# Finding the shear strain between [010] and [100] that gives AlGa3SbAs3 (Cm) a chosen minimum direct gap

The question here is which shear strain between [010] and [100] sets the minimum direct gap of AlGa3SbAs3 (Cm) to 0.38 eV, within 0.01 eV, and we answer it with PBEsol+D3 calculations in SIESTA. The calculations start from crystal structures relaxed with PBEsol. Only the settings 0, +1.8, +3.6 and +5.4 % are open to calculation.

A first calculation at 0 % gives 0.45 eV. A first result above the target at the outermost setting leaves only one direction open. The search therefore turns to +3.6 % and finds 0.41 eV. A straight line through the two latest results crosses the target near +6.3 %. We therefore calculate at +5.4 %, the nearest setting, and get 0.37 eV. This is close enough to the target of 0.38 eV, which ends the search after three runs.